The task is to find a crystal with an ionisation energy of 5.939 eV, within 0.070 eV, among 13 films that contain selenium. Each candidate is calculated separately with PBE in VASP. The table below lists the mean nearest-neighbour distance of each candidate, as known from earlier calculations.

| candidate | crystal structure | film | mean nearest-neighbour distance (Å) |
|---|---|---|---|
| MgZnSeS(11-20) | P3m1 | 8.1 Å | 2.3847 |
| Pb2SeS(110) | P4/mmm | 6.0 Å | 2.7538 |
| CsRbAu2Se2(010) | – | 11 Å, Rb at the surface | 2.8161 |
| Te5Se(100) | C2 | 17.5 Å | 2.7565 |
| Cd3TeSeS(11-20) | P3m1 | 8.8 Å | 2.6082 |
| MgZnSe2(10-10) | P6_3mc | 7.2 Å | 2.4567 |
| GaSe(11-20) | NiAs type | 7.7 Å | 2.5955 |
| Cd3Se2S(100) | Imm2 | 4.3 Å | 2.5317 |
| Sn2Pb3Se3S2(11-20) | R-3m | 4.3 Å | 2.7397 |
| TiSnSe4(110) | Imma | 8.0 Å | 2.5417 |
| HgSe(11-20) | wurtzite | 4.4 Å | 2.5926 |
| Ge3SeO5(001) | – | 11 Å, Se at the surface | 1.8130 |
| Mg3Te2Se(10-10) | P6_3mc | 7.8 Å | 2.6453 |

Among films that contain selenium, a larger mean nearest-neighbour distance has in earlier results mostly gone together with a lower ionisation energy. The search draws on this tendency. We begin with Te5Se(100), which gives 5.004 eV. The value lies below the target. A smaller mean nearest-neighbour distance is called for, and MgZnSeS(11-20), at 2.3847 Å, gives 6.164 eV. The last two results define a straight line. It reaches the target at a mean nearest-neighbour distance of roughly 2.4568 Å, so MgZnSe2(10-10), at 2.4567 Å, is next. Its value is 5.932 eV. This meets the target of 5.939 eV within the tolerance. The crystal sought has been found after three runs.